## Volume per atom of Ti2WGe6 (C222) as a function of biaxial strain in the (001) plane

Target: a volume per atom of 14.768 Å³ for Ti2WGe6 (C222), within 0.080 Å³. Setting varied: biaxial strain in the (001) plane. Method: PBEsol in VASP 6.6.1. Only the settings -3, -1.5, 0, +1.5 and +3 % can be used here, so any value in between has to be judged from these runs.

At +3 %, the result is 15.966 Å³. The current value is too high, and stretching a crystal usually gives it more volume. This points to +1.5 % as the next setting. The run gives 15.588 Å³. A straight line through the last two runs reaches the target at about -1.8 %. The nearest available setting is -1.5 %, which gives 14.820 Å³. This is acceptably close to the target of 14.768 Å³, so the search is complete.